Median optical transition energy among crystals of two elements

The question here is which of 8 crystals of two elements reaches a median optical transition energy of 8.0 eV, give or take 0.2 eV. We calculated the median optical transition energy one candidate at a time, using HSE06 in VASP 6.6.1. For each candidate, the band gap is known from previous calculations:

| candidate | structure | band gap (eV) |
|---|---|---|
| TeO2 | P4_12_12 | 4.168 |
| ScN | zinc blende | 3.642 |
| GaN | zinc blende | 3.057 |
| CaH2 | fluorite | 1.105 |
| BAs | zinc blende | 1.846 |
| GaAs | wurtzite | 1.341 |
| MgO | rock salt | 6.564 |
| SiN2 | Pa-3 | 6.890 |

For crystals of two elements, a larger band gap usually goes along with a higher median optical transition energy, based on earlier results. This helped us choose the next candidate.

We started with ScN, which gives 7.4 eV.

Since this is too low, the next candidate should have a larger band gap. We chose TeO2 (4.168 eV) and got 7.9 eV.

This matches 8.0 eV within the tolerance, so the search is over.